Among 9 crystals that contain barium, we are looking for one with a minimum direct gap of 2.15 eV, within 0.07 eV. We compute the minimum direct gap for one crystal after another, using LDA in VASP.

The table below lists the formation energy for each candidate, taken from earlier calculations.

```
candidate             formation energy (eV/atom)
Ba3VGa3Si2O14 (P321)                       −2.90
BaSr2Zn3O6 (C2)                            −2.40
BaSrHf2O6 (Fm-3m)                          −3.78
BaCaTi2O6 (Fm-3m)                          −3.50
BaSrTiSnO6 (F-43m)                         −3.08
BaSrZr2O6 (Amm2)                           −3.68
BaAgTeF (P4/nmm)                           −2.09
BaSrZr2O6 (R3m)                            −3.67
BaS (NiAs type)                            −2.15
```

We can use a trend from earlier results: among crystals that contain barium, when the formation energy goes up, the minimum direct gap mostly goes down. So when the minimum direct gap should be smaller, we pick a candidate whose formation energy is higher.

Our first choice is BaSrZr2O6 (Amm2), and we get 3.46 eV. Too high. BaSr2Zn3O6, whose formation energy is −2.40 eV/atom, is higher in formation energy and gives 2.35 eV. From the last two results, a straight line says we need a formation energy of roughly −2.17 eV/atom. Among the remaining crystals, BaS is nearest with −2.15 eV/atom. Its result is 2.16 eV. This is the crystal we were looking for, so the search ends here.